**A search through films with (11-20) faces for a wanted surface energy**

To find the crystal among 11 films with (11-20) faces whose surface energy is 1.0 J/m², within 0.1 J/m², the candidates were calculated one by one with UPET at the PET-OMAD-S level.

The mean nearest-neighbour distance of each candidate is already known from earlier calculations and is listed in the table below.

```
candidate,crystal structure,film,mean nearest-neighbour distance (Å)
AlIn2Sb2As(11-20),P3m1,4.5 Å,2.614
TiCrC2(11-20),R-3m,5.9 Å,1.937
Al2CS(11-20),R3m,3.5 Å,2.003
Sn3Te2Se(11-20),P-3m1,6.7 Å,2.951
GaTlAsP(11-20),P3m1,4.1 Å,2.397
AlGa4As5(11-20),R3m,6.0 Å,2.445
Al4GaP5(11-20),R3m,5.8 Å,2.334
Ca2N(11-20),R-3m,10.7 Å,2.264
GaAlSb2(11-20),R3m,6.6 Å,2.645
CsLuS2(11-20),R-3m,7.9 Å,2.776
GaInSb2(11-20),P3m1,8.9 Å,2.682
```

Among films with (11-20) faces, previous results suggest that when the mean nearest-neighbour distance is larger, the surface energy is mostly lower, so this relation was used to select candidates.

Starting with AlIn2Sb2As(11-20), the surface energy comes out as 0.4 J/m². As this is too low, a crystal with a smaller mean nearest-neighbour distance was needed, so Al4GaP5(11-20) (mean nearest-neighbour distance of 2.334 Å) came next and gave 1.0 J/m². As this falls within the allowed deviation from 1.0 J/m², this crystal is the one that was sought, and the search stopped here.